Which of 10 crystals that contain lanthanum comes to a formation energy of -0.4301 eV/atom, within 0.0900 eV/atom, is found by calculating the candidates one after another with PBEsol in GPAW.

Earlier calculations already provide the volume per atom of each candidate, as listed below.

\begin{tabular}{lr}
\hline
candidate & volume per atom (Å³) \\
\hline
NaLaPd10 (P6/mmm) & 17.67 \\
LaYB4C4 (P4/m) & 10.66 \\
La2VCuO6 (P4/mmm) & 11.61 \\
La5Si3 (I4/mcm) & 26.67 \\
LaTaGe2O6 (P4/mmm) & 15.31 \\
La3Ni2 (R-3) & 24.13 \\
LaMnAg2 (P4/mmm) & 20.31 \\
La2Zn3Pt3 (Amm2) & 19.60 \\
La2TaNbO8 (P2) & 13.53 \\
LaAl3 (P6\_3/mmc) & 21.72 \\
\hline
\end{tabular}

For crystals that contain lanthanum, earlier results suggest a useful rule: where the volume per atom is larger, the formation energy is mostly higher too. This helps decide which candidate to try.

1. For La2VCuO6, tried first, the formation energy is -2.5694 eV/atom.
2. Too low, so we move to a larger volume per atom. The choice is LaAl3, whose volume per atom is 21.72 Å³, and its result is -0.4468 eV/atom.

The target of -0.4301 eV/atom has now been reached closely enough, and this crystal ends the search after two runs.